The target was a surface energy of 1.269 J/m², within 0.040 J/m², among 11 films with (11-20) faces. Each candidate was calculated separately with PET-MAD-S 1.6 in UPET.

Before the search, the mean nearest-neighbour distance of each candidate was known from earlier calculations. The values were these.

```
candidate	crystal structure	film	mean nearest-neighbour distance (Å)
SrHfB2C2(11-20)	P-3m1	7.4 Å	1.97
BiSb(11-20)	R3m	9.0 Å	2.96
CaAgAs(11-20)	P6_3/mmc	4.4 Å	2.72
LiVO2(11-20)	R-3m	8.3 Å	1.93
Al4PN3(11-20)	P3m1	6.5 Å	1.88
Li3LaSbP(11-20)	P3m1	8.9 Å	2.62
AlAgO2(11-20)	R-3m	5.8 Å	1.87
AlGaSbAs(11-20)	R3m	8.4 Å	2.49
CdPbTeSe(11-20)	R3m	4.4 Å	2.72
W2MoN3(11-20)	P-6m2	5.7 Å	2.08
Li4NCl(11-20)	R-3m	3.6 Å	1.96
```

Earlier results for films with (11-20) faces had shown that those with a larger mean nearest-neighbour distance mostly had a lower surface energy. This guided the choice of candidates. CaAgAs(11-20) was calculated first and gave 0.865 J/m². This was too low, so a crystal with a smaller mean nearest-neighbour distance came next: AlGaSbAs(11-20), with 2.49 Å. It gave 0.647 J/m². AlGaSbAs(11-20) did not follow the expected trend. Its result lay further from the target, showing that more than the mean nearest-neighbour distance mattered, and the search continued from there. A result that low called for a smaller mean nearest-neighbour distance. The next candidate, Li4NCl(11-20), with a mean nearest-neighbour distance of 1.96 Å, gave 0.445 J/m². The result for Li4NCl(11-20) moved away from the target, against the rule of thumb, so the mean nearest-neighbour distance was not all that counted. The search went on. A result that low called for a smaller mean nearest-neighbour distance. The next candidate, AlAgO2(11-20), with a mean nearest-neighbour distance of 1.87 Å, gave 1.288 J/m². This crystal met the tolerance, and the search stopped after four runs.